Which pressure gives Sc2AlGaO6 (P-6m2) the wanted lattice parameter a

For Sc2AlGaO6 (P-6m2), the pressure is changed until the lattice parameter a comes to 3.1772 Å, within 0.0030 Å. Method: LDA. Program: Quantum ESPRESSO 7.5. Runs are available only at 0, 4, 8, 12 and 16 GPa.

The first run is at 0 GPa. It gives 3.2257 Å.

Current value: too high. It is known that pressure usually shortens the lattice parameters. That points to 8 GPa, which gives 3.1911 Å.

A linear estimate from the last two runs puts the target at about 11.2 GPa. The next run is at 12 GPa, the nearest setting. Result: 3.1760 Å.

This is within the tolerance. The search ends.